Among 10 crystals that contain boron, one was sought with a minimum optical phonon frequency of 46.19 cm⁻¹, within 4.00 cm⁻¹. The PBEsol calculations, run in VASP, took one candidate at a time.

Below are the candidates together with their volume per atom, as found in earlier calculations.

\begin{tabular}{lrr}
\hline
candidate & structure & volume per atom (Å³) \\
\hline
In2BSbAs2 & Imm2 & 24.267 \\
Nb2BAs & P6\_3/mmc & 14.545 \\
KBe2BO3F2 & R-3c & 11.847 \\
Pb3BPO3 & P6\_3/mmc & 17.779 \\
BSi2As & I-42d & 16.159 \\
Al2B2AsP3 & Amm2 & 16.262 \\
MoB & WC type & 11.158 \\
AlGaB2N4 & P3m1 & 8.363 \\
GaBSb2 & P3m1 & 22.871 \\
Sc3SnB & Pm-3m & 19.525 \\
\hline
\end{tabular}

This rule held for crystals that contain boron in earlier results: those with a larger volume per atom mostly had a lower minimum optical phonon frequency. It shaped the order of the search.

1. First came Sc3SnB, and its minimum optical phonon frequency turned out to be 127.65 cm⁻¹.
2. With the result too high, the next pick was GaBSb2, whose volume per atom was larger at 22.871 Å³. It gave 48.51 cm⁻¹.

That was close enough to 46.19 cm⁻¹, so this crystal was the one the search had been looking for. It took two runs.